### Finding a wanted lattice parameter a among crystals with the fluorite structure that contain fluorine

The search covers 8 crystals with the fluorite structure that contain fluorine, with the goal of a lattice parameter a of 5.842 Å to within 0.030 Å. Candidates are calculated one by one with CHGNet 0.3.0 as implemented in the chgnet package. Each candidate's mean atomic mass is known beforehand and appears in the following table.

```json
[
  {"candidate": "HgF2", "mean atomic mass (u)": 80},
  {"candidate": "PbF2", "mean atomic mass (u)": 82},
  {"candidate": "CdF2", "mean atomic mass (u)": 50},
  {"candidate": "BaF2", "mean atomic mass (u)": 58},
  {"candidate": "CaF2", "mean atomic mass (u)": 26},
  {"candidate": "TiF2", "mean atomic mass (u)": 29},
  {"candidate": "SrF2", "mean atomic mass (u)": 42},
  {"candidate": "MgF2", "mean atomic mass (u)": 21}
]
```

The choice is guided by earlier results for crystals with the fluorite structure that contain fluorine, in which a higher mean atomic mass was mostly accompanied by a larger lattice parameter a. The first calculation is made for CaF2 and yields 5.515 Å. Since the result is below the target, a crystal with a higher mean atomic mass is chosen next. This is SrF2, whose mean atomic mass is 42 u, and its result is 5.860 Å. This crystal meets the target of 5.842 Å within the tolerance, and the search ends after two runs.